### Search over biaxial strain in the (001) plane for a target volume per atom of Y2ScInN4 (P2/m)

The question addressed is at which biaxial strain in the (001) plane the volume per atom of Y2ScInN4 (P2/m) reaches 13.349 Å³, within 0.020 Å³. This is answered by PET-OMat-S calculations in UPET. Runs are possible at -2.4, -1.6, -0.8 and 0 % and at no other settings.

A first run was made at -2.4 %, giving 13.025 Å³. The result so far is too low. Given that stretching a crystal usually gives it more volume, the appropriate next setting is -0.8 %, and the value obtained with it is 13.347 Å³. This agrees with the target of 13.349 Å³ within the tolerance. The search is therefore completed, after two runs.